We search 9 crystals that contain tungsten for an electronic permittivity of 12.475. The tolerance is 0.030. Candidates are calculated one after the other with PBE+D3(BJ) in the unnamed plane-wave code. The minimum direct gap of the candidates, from earlier calculations, is listed below.

| candidate | minimum direct gap (eV) |
|---|---|
| WMo3S8 (P-6m2) | 1.58 |
| WMo3S8 (Cm) | 1.52 |
| Cu2WS4 (P-42m) | 1.68 |
| WS2 (R3m) | 1.92 |
| W4SeS7 (P3m1) | 1.37 |
| W4SeS7 (R3m) | 1.60 |
| WMo3S8 (Pmm2) | 1.42 |
| WMoS4 (P-6m2) | 1.54 |
| WMoS4 (P-3m1) | 1.53 |

Earlier results for crystals that contain tungsten show that a larger minimum direct gap mostly goes with a lower electronic permittivity. This guides the choice.

For W4SeS7 (R3m), the first candidate, the electronic permittivity is 11.980.

Since this is too low, a crystal with a smaller minimum direct gap is taken next: WMo3S8 (P-6m2), with a minimum direct gap of 1.58 eV, which gives 12.482.

This crystal matches the target of 12.475. No further candidates are needed.